### Screening crystals of space group P-3m1 by net spin moment per atom

We want a crystal with a net spin moment per atom of 0.31 μB, to within 0.04 μB, from a list of 11 crystals of space group P-3m1. The calculations, with PBEsol in GPAW 26.7.0, go one candidate at a time. For each of the candidates, the density of states near the Fermi level is known from previous calculations:

```
candidate	DOS within 0.2 eV of the Fermi level (states/eV per atom)
CaMn2Sb2	1.08
Mn2NiO3	1.04
VMnSb2	0.89
CrFeSb2	0.79
AlCo	0.84
LiTiTe2	0.60
CrFeBi2	1.30
VMnP2	0.74
Sr2VSnS6	0.35
MnFeTe2	0.60
CrFeAs2	0.61
```

Among crystals of space group P-3m1, a higher density of states near the Fermi level has mostly gone together with a larger net spin moment per atom in earlier results, and the search makes use of this. For Sr2VSnS6, tried first, the net spin moment per atom is 0.10 μB. The last result lies below the target, which calls for a higher density of states near the Fermi level. The candidate LiTiTe2, at 0.60 states/eV per atom, yields 0.10 μB. Too low, so we move to a higher density of states near the Fermi level. The choice is VMnP2, whose density of states near the Fermi level is 0.74 states/eV per atom, and its result is 0.29 μB. The value now falls within the accepted range around the target, so this is the crystal the search was after.